Question: which of 13 crystals of two elements has a minimum direct gap of 4.5 eV, within 0.1 eV? Minimum direct gap was calculated one candidate at a time with LDA in Elk. The structures had been relaxed with HSE06 beforehand.

The mean atomic mass of each candidate is already known:

| candidate | mean atomic mass (u) |
|---|---|
| Cu2Se (Pn-3m) | 69 |
| Cu2O (Pn-3m) | 48 |
| CdSe (zinc blende) | 96 |
| GeTe (R3m) | 100 |
| ZnTe (P6_3mc) | 96 |
| PbSe (rock salt) | 143 |
| Rb2O (antifluorite) | 62 |
| BaO (NiAs type) | 77 |
| SiC (zinc blende) | 20 |
| WO3 (ReO3 type) | 58 |
| BP (zinc blende) | 21 |
| CdS (zinc blende) | 72 |
| InP (wurtzite) | 73 |

The choice is guided by earlier results for crystals of two elements, where a higher mean atomic mass mostly came with a smaller minimum direct gap.

Starting with WO3, the minimum direct gap comes out as 1.6 eV. Since the value is too low, a lower mean atomic mass is needed. SiC, with 20 u, gives 4.5 eV. That is close enough to 4.5 eV to be within the tolerance, so this crystal is the one sought.